# A target mean nearest-neighbour distance among crystals that contain silver

The aim is to find, among 11 crystals that contain silver, one with a mean nearest-neighbour distance of 2.999 Å, within 0.040 Å. Candidates are calculated one by one with PBEsol in VASP 6.6.1.

The table lists the known mean atomic mass for each candidate.

```
candidate,mean atomic mass (u)
Cd3Ag2Sn (C2/m),112
CuAg3Sb4S8 (Pm),71
SrAg2Te2 (P-3m1),112
Al4Ag3AuO8 (Imm2),47
CaNiAgP2 (I-4m2),54
Sr2CrAgO4 (P4/mmm),50
CaAgO2 (Cmme),45
AlCuAg2 (P2/m),77
CuAgBi2O4 (P-6m2),82
AlAgPt2F12 (P-1),47
BaEuCoAgAs2 (Pmm2),101
```

In earlier results for crystals that contain silver, mean atomic mass and mean nearest-neighbour distance mostly rise together. A candidate with a higher mean atomic mass is therefore expected to have a larger mean nearest-neighbour distance. First: CaAgO2. Result: 2.190 Å. Below the target. Cd3Ag2Sn has a higher mean atomic mass, 112 u, and gives 2.975 Å. This crystal meets the target of 2.999 Å, and the search ends after two runs.